For TaWN2 (P-6m2), the question is which thickness of a film with (11-20) faces yields a density of states near the Fermi level of 0.577 states/eV per atom within 0.030 states/eV per atom. Calculations with PBEsol, carried out in Quantum ESPRESSO 7.5, provide the answer. Calculations are available only at the following settings: 4.3, 5.8, 7.2 and 8.7 Å.

The search opens with a run at 7.2 Å, which gives 0.438 states/eV per atom.

The value lies below the target. Since one run alone cannot show the direction, we try 5.8 Å next and obtain 0.578 states/eV per atom. This meets the target of 0.577 states/eV per atom within the tolerance, which concludes the search after two runs.